For AlGaBN3 (P3m1), which pressure brings the lattice parameter a to 2.9731 Å? We accept a result within 0.0030 Å. Calculations are done with PBE, using Quantum ESPRESSO 7.5. The setting is limited to a fixed set. It can take 0, 4, 8 and 12 GPa, and nothing in between.

The search begins at 0 GPa, where the value is 2.9950 Å. The value so far is too high. Since pressure usually shortens the lattice parameters, the next setting is 8 GPa. It gives 2.9565 Å. Draw a straight line through the last two points. It hits the target near 4.6 GPa. The next run is at 4 GPa and gives 2.9751 Å. The tolerance is met, and no further run is needed.